At which biaxial strain in the (010) plane does the band gap of SiGeO4 (C2) come to 3.83 eV, within 0.02 eV? Calculations with PBE in Quantum ESPRESSO 7.5 answer the question. For this question, the data set offers runs at 0, +1, +2 and +3 % and nowhere else.

Starting at 0 %, the calculation gives 3.93 eV. A value that is too high at the outermost setting leaves only one direction open. The search therefore tries +2 % next and obtains 3.68 eV. A straight line through the two latest runs hits the target at roughly +0.8 %. At +1 %, the nearest available setting, the result is 3.82 eV. With this result inside the tolerance, the search is complete.